Calculations with PET-MAD-S 1.6 in UPET 0.3.1 are used to locate the biaxial strain in the (001) plane at which the mean nearest-neighbour distance of AlGa5Sb6 (C222) reaches 2.618 Å to within 0.002 Å. Runs are limited to -4.5, -3, -1.5 and 0 %, and no intermediate settings are available.

The initial calculation at −3 % yields 2.633 Å. So far the value is too high. It is known that stretching a crystal usually moves its atoms apart. The search therefore moves to −4.5 %, which gives 2.619 Å. This agrees with the target of 2.618 Å within the tolerance, and the search ends after two runs.